## Finding the strain along [0001] under uniaxial stress that gives B2SbAs (R3m) a chosen mean nearest-neighbour distance

At which strain along [0001] under uniaxial stress does the mean nearest-neighbour distance of B2SbAs (R3m) reach 2.116 Å, within 0.002 Å? Calculations with r2SCAN in VASP answer this. The possible settings are -3, -1.5, 0, +1.5 and +3 %. Values between them were not calculated.

The first run, at 0 %, gives 2.121 Å. The result so far was too high. Since stretching a crystal usually moves its atoms apart, the next run used -3 %. It gave 2.100 Å. Since the target lies between the values at -3 % and 0 %, the next setting is -1.5 %. It yields 2.110 Å. The search ended without a suitable setting. The settings -1.5 % and 0 % are neighbours, and the target lies between their results. Neither result is within the tolerance. The closest is 0 %, with 2.121 Å. Linear interpolation places the target of 2.116 Å at about -0.7 %.

The runs are collected in the table below. They are listed in the order in which they were carried out.

```
strain (%)  mean nearest-neighbour distance (Å)
0                                         2.121
-3                                        2.100
-1.5                                      2.110
```